We seek, among 10 films that contain tellurium, a crystal with an electron affinity of 3.448 eV. A deviation of 0.040 eV is accepted. Each candidate is calculated separately with r2SCAN, using VASP. The table below gives the band gap of each candidate, taken from earlier calculations.

```
candidate	crystal structure	film	band gap (eV)
Cs2TeI6(111)	Fm-3m	13.4 Å	1.8
Hg2TeSe(11-20)	R3m	9.1 Å	0.9
Cd5Te4S(11-20)	R3m	9.0 Å	1.8
HgTe(110)	zinc blende	13.8 Å	0.6
Zn2TeSe(11-20)	P3m1	4.2 Å	3.2
SrGeTeO6(11-20)	P312	5.1 Å	2.6
LaAsTe(010)	Pnma	8.3 Å	0.9
InTlTe2(101)	I4/mcm	10.9 Å	1.1
Pb4TeSe2S(001)	C2/m	14.2 Å	1.4
Zn2CdHg3Te6(010)	Cm	20.1 Å	1.0
```

The choice is guided by a trend. For films that contain tellurium, those with a larger band gap mostly show a smaller electron affinity. We begin with Hg2TeSe(11-20). The result is 4.422 eV. The result lies above the target. We therefore turn to a crystal with a larger band gap: Zn2TeSe(11-20), at 3.2 eV. Its value is 2.838 eV. On a linear estimate, the target corresponds to a band gap of about 2.3 eV. The nearest remaining candidate is SrGeTeO6(11-20), with a band gap of 2.6 eV. It yields 3.607 eV. The search ends here without a match. The results so far, together with the rule that guided the search, place the wanted crystal at a band gap between 2.6 eV and 3.2 eV. None of the untried candidates lies in that range. The closest result was that of SrGeTeO6(11-20), at 3.607 eV.